Calculations with PBEsol in GPAW 26.7.0, made for one candidate at a time, are used to identify which of 8 crystals that contain bismuth has a formation energy of −0.5827 eV/atom, within 0.0700 eV/atom.

For each candidate, the volume per atom is known from earlier calculations and is given here.

```
candidate           structure  volume per atom (Å³)
TiBiO3                   R-3c                 11.92
Si3Bi4O12               I-43d                 14.35
In3BiTe4Se2              Imm2                 28.35
Sr2Bi                  I4/mmm                 37.90
LiBi6Se8                  R-3                 27.13
BiFeO3       cubic perovskite                 11.06
Li3LaBi2                P-3m1                 23.80
Y3ScNi4Bi4              P-43m                 21.17
```

Earlier results for crystals that contain bismuth show that those with a larger volume per atom mostly have a higher formation energy, and this guides the choice.

First in line is Si3Bi4O12. Its calculated formation energy is −2.0367 eV/atom. Because the last result is too low, In3BiTe4Se2 is chosen next for its larger volume per atom, 28.35 Å³. It yields −0.1660 eV/atom. A straight line through the last two results places the target at a volume per atom of about 25.23 Å³. Of the remaining candidates, Li3LaBi2 comes closest (23.80 Å³), and it gives −0.7690 eV/atom. Joining the last two results by a straight line gives a volume per atom of roughly 25.21 Å³ for the target. With a volume per atom of 27.13 Å³, LiBi6Se8 is the closest of those left, and its result is −0.3166 eV/atom. The search ended without a match. Based on the results gathered and the rule that guided the search, the wanted crystal was expected to have a volume per atom between 23.80 Å³ and 27.13 Å³, yet none of the untried candidates fell within that range. The closest result was that of Li3LaBi2, at −0.7690 eV/atom.